### Selecting from crystals of space group Cmmm a crystal of given density of states near the Fermi level

The task is to find one of 9 crystals of space group Cmmm whose density of states near the Fermi level is 1.6 states/eV per atom, within 0.1 states/eV per atom. The density of states near the Fermi level is obtained from calculations with r2SCAN in Quantum ESPRESSO, made for a single candidate at a time. The geometries on which these values rest were obtained earlier by relaxation with PBEsol. The candidates are listed below together with their mean atomic mass, which is known already.

\begin{tabular}{lr}
\hline
candidate & mean atomic mass (u) \\
\hline
AgW & 146 \\
AgRu3 & 103 \\
TaNbO4 & 56 \\
Ti2NbMo3 & 79 \\
SrCd2S3 & 68 \\
Ti2TaMo3 & 94 \\
TiSi & 38 \\
TiTa & 114 \\
FeWMoB2 & 71 \\
\hline
\end{tabular}

Earlier results for crystals of space group Cmmm show that those with a higher mean atomic mass mostly have a higher density of states near the Fermi level as well, and this guides the choice among the candidates. The search starts with AgRu3, and the result is 1.3 states/eV per atom. Since the result falls short of the target, we turn to a higher mean atomic mass and take TiTa, with 114 u, which gives 1.6 states/eV per atom. That agrees with 1.6 states/eV per atom within the tolerance, so this crystal is the one we were looking for.